For Zr2Co2SbP (R3m), the question was at which pressure its volume per atom would equal 17.41 Å³, to within 0.04 Å³. Runs with SevenNet-l3i5 in SevenNet were made to answer it. Runs were possible at 0, 1.5, 3 and 4.5 GPa and at no intermediate or further settings.

The first run, at 0 GPa, gave 17.74 Å³. At this stage the result was too high. It is known that pressure lowers the volume per atom, so the search moved to 3 GPa. There the value was 17.32 Å³.

The runs at 0 GPa and 3 GPa lay on either side of the target, so 1.5 GPa was tried next. The result was 17.52 Å³. For 1.5 GPa and 3 GPa, two neighbouring settings, the results enclosed the target of 17.41 Å³ without either coming within the tolerance. I therefore recorded 3 GPa as the closest, with 17.32 Å³. Along a straight line between the two results, the target was reached at about 2.3 GPa.